We search 12 indium-doped crystals for a change in volume per atom of 3.00 %, within 0.20 %, calculating one candidate after another with PET-OMat-S in UPET. For each candidate, the distance to the site's neighbours is already known from earlier calculations, as listed here.

| candidate | crystal structure | defect | mean distance to neighbours (Å) |
|---|---|---|---|
| SnSiO4 | P-42_1m | In-doped, cell of 24 atoms | 2.13 |
| CuAgHgGeTe4 | I-4 | In-doped, cell of 32 atoms | 2.82 |
| BeSiN2 | Pna2_1 | In-doped, cell of 32 atoms | 2.08 |
| Zn3Si2GeN6 | P31m | In-doped, cell of 36 atoms | 2.17 |
| KNiF3 | cubic perovskite | In-doped, cell of 30 atoms | 2.13 |
| MgZn2Te3 | Imm2 | In-doped, cell of 30 atoms | 2.87 |
| FeCu2GeS4 | I-42m | In-doped, cell of 32 atoms | 2.51 |
| GeSn3O8 | P2 | In-doped, cell of 24 atoms | 2.15 |
| PtSb2 | Pa-3 | In-doped, cell of 24 atoms | 2.79 |
| Cu2AgSn | Pmn2_1 | In-doped, cell of 32 atoms | 2.86 |
| ZnS | R3m | In-doped, cell of 36 atoms | 2.51 |
| Si5GeSnC5 | P3m1 | In-doped, cell of 36 atoms | 2.24 |

The choice follows a trend seen for indium-doped crystals. Earlier results show that a larger distance to the site's neighbours mostly comes with a smaller change in volume per atom. We start with In-doped KNiF3: 4.15 %. Too high. We move to a larger distance to the site's neighbours and take In-doped FeCu2GeS4, with 2.51 Å, which gives 2.44 %. The result falls short, so we pick In-doped Si5GeSnC5, whose distance to the site's neighbours is smaller at 2.24 Å. We get 2.94 %. That is close enough to 3.00 %. This crystal is the answer, and the search took three runs.